The question here is at which biaxial strain in the (001) plane the volume per atom of W2MoO9 (Cmmm) reaches 15.53 Å³, within 0.05 Å³. We answer it with PBE calculations in CP2K. The available settings are limited to 0, +1.2, +2.4 and +3.6 %.

Our first try is at 0 %, which gives 15.17 Å³.

Our current value is too low, and stretching a crystal usually gives it more volume. The search therefore moves to +1.2 %, which gives 15.52 Å³.

The result falls within the tolerance, so the search is finished after two runs.